Choice of the pressure for a prescribed lattice parameter a of Y (hcp)

Calculations with PBEsol (ABINIT 10.8.3) are used to find the pressure that brings the lattice parameter a of Y (hcp) to 3.5490 Å, within 0.0080 Å. Calculations are available only at the following settings: 0, 1.5, 3, 4.5 and 6 GPa.

An initial run at 0 GPa gives 3.5984 Å. The result so far is too high. Given that pressure usually shortens the lattice parameters, 3 GPa is chosen next and yields 3.5133 Å. A straight line through the last two runs reaches the target at about 1.7 GPa. The nearest available setting, 1.5 GPa, gives 3.5545 Å. This agrees with the target within the tolerance. The search ends after three runs.